In this part I wanted to find out which of 12 films that contain niobium has a density of states near the Fermi level of 0.93 states/eV per atom, within 0.02 states/eV per atom. I calculated the density of states near the Fermi level for one candidate at a time with PBE in Quantum ESPRESSO.

The table below lists the mean nearest-neighbour distance of each candidate, taken from earlier calculations.

```
candidate        crystal structure                    film  mean nearest-neighbour distance (Å)
TaNbC2(0001)                     –  9 Å, Ta at the surface                                2.100
Nb3VC2N2(11-20)              P-6m2                   5.4 Å                                2.047
NbC(001)                 rock salt                  11.2 Å                                2.185
Nb2MoCN2(11-20)              P-6m2                   7.4 Å                                2.119
Nb5Sb4(001)                   I4/m                   5.4 Å                                2.760
Ti2NbN3(001)                I4/mmm                  12.9 Å                                2.089
Zr2TiNbN4(010)                C2/m                   4.7 Å                                2.139
NbW2(010)                     Cmmm                   6.8 Å                                2.737
NbMo2(0001)              CdI2 type                   5.6 Å                                2.544
NbIrGe(010)                   Pnma                   7.8 Å                                2.520
TiNbCN(11-20)                  R3m                   9.3 Å                                2.088
Zr2Ti2NbN5(100)               C2/m                   9.1 Å                                2.078
```

I chose the next candidate based on earlier results for films that contain niobium, where a larger mean nearest-neighbour distance usually comes with a higher density of states near the Fermi level.

I began the search with TaNbC2(0001) and obtained 0.38 states/eV per atom.

Because the result was too low, I looked for a larger mean nearest-neighbour distance and chose NbW2(010) at 2.737 Å. I got 0.93 states/eV per atom.

I took this crystal as the answer, having made two runs.